This section determines the pressure at which the minimum direct gap of AsI3 (R-3) reaches 2.02 eV, within 0.01 eV, using rVV10 calculations in Quantum ESPRESSO. The geometries used here come from an earlier relaxation with r2SCAN+D3(BJ). Calculations are available only at the settings 0, 0.5, 1 and 1.5 GPa.

A first calculation at 0 GPa yields 2.11 eV.

The value from the first run, made at the end of the available range, is too high. The search accordingly moves to the settings that remain on one side, beginning with 0.5 GPa, which gives 2.02 eV. The target of 2.02 eV is thereby met within the tolerance, and the search ends after two runs.